Target for this search: a density of 2.64 g/cm³ for K3Sb (P6_3/mmc), within 0.03 g/cm³, set by choosing the pressure. The runs are done with PET-OMAD-S in UPET 0.3.1. At present, the calculations can be carried out at 0, 1.5, 3 and 4.5 GPa only.

A first run at 0 GPa comes out at 2.38 g/cm³. The value so far is too low. Because pressure raises the density, the next run uses 1.5 GPa, which gives 2.63 g/cm³. The search is complete after two runs, since the value meets the tolerance.